A crystal with a mean nearest-neighbour distance of 2.09 Å, to within 0.02 Å, is to be found among 11 crystals of space group P3m1. Each candidate is calculated in turn with PET-OMat-S in UPET.

For all candidates, the mean atomic mass is known beforehand. The values are listed below.

```
candidate	mean atomic mass (u)
Al3GaIn2As6	69.15
MgZnO2	30.42
ScAgS2	54.24
GaIn2AsP2	72.71
Hg2PCl	116.90
Zr2Si4Ge5C	55.83
InCuO2	52.59
AlBSb2	70.33
Fe2Co7Pt	71.93
AlGaPN	35.42
Co5Ni3SiGe3	59.73
```

Earlier results for crystals of space group P3m1 show that those with a higher mean atomic mass mostly have a larger mean nearest-neighbour distance. This was used to guide the choice of candidates. The first candidate is GaIn2AsP2, and its mean nearest-neighbour distance comes out as 2.50 Å. Since the value is too high, a candidate with a lower mean atomic mass is chosen. MgZnO2 (30.42 u) gives 2.00 Å. A straight line through the last two results puts the target at a mean atomic mass of about 38.03 u. Of the remaining candidates, AlGaPN comes closest with 35.42 u, and it gives 2.08 Å. The target 2.09 Å is thereby met, so this crystal was taken as the one looked for.